**Selecting films with (100) faces by minimum direct gap**

This entry searches 12 films with (100) faces for a minimum direct gap of 0.850 eV within 0.080 eV. Each candidate is calculated in turn with PBEsol in GPAW. The following values of mean nearest-neighbour distance come from earlier calculations on the candidates.

| candidate | crystal structure | film | mean nearest-neighbour distance (Å) |
|---|---|---|---|
| SrAlGaSe4(100) | P4/nbm | 15.3 Å | 2.5194 |
| Pb2SeS(100) | Pmn2_1 | 4.3 Å | 2.7532 |
| Al2GaAs3(100) | Imm2 | 6.0 Å | 2.4519 |
| BaHfTe3(100) | Pnma | 12.0 Å | 2.9099 |
| Cd2TeSe(100) | P4/nmm | 8.3 Å | 2.6195 |
| SnPb2Se3(100) | I4/mmm | 8.6 Å | 2.8382 |
| Si2Ge2SnC(100) | Imm2 | 3.6 Å | 2.1348 |
| AlInO3(100) | C2/m | 6.3 Å | 1.8605 |
| ZrTiO4(100) | C2 | 4.9 Å | 1.8705 |
| SnO2(100) | rutile | 7.2 Å | 2.0244 |
| Al4GaAs5(100) | I-4 | 13.5 Å | 2.4776 |
| Al2In3As5(100) | Imm2 | 8.4 Å | 2.5140 |

In earlier results for films with (100) faces, those whose mean nearest-neighbour distance is larger mostly have a smaller minimum direct gap. The selection follows this rule, restricted to films with (100) faces.

First candidate: AlInO3(100), giving 2.668 eV.

The result exceeds the target. Next is Al4GaAs5(100), whose mean nearest-neighbour distance is larger at 2.4776 Å, and it gives 0.603 eV.

A straight line through the last two results puts the target at a mean nearest-neighbour distance of about 2.4038 Å. Al2GaAs3(100) comes nearest among those left (2.4519 Å) and gives 0.636 eV.

The next candidate, Si2Ge2SnC(100), has a smaller mean nearest-neighbour distance of 2.1348 Å and gives 0.792 eV.

This crystal is the one sought, and the search ends after four runs.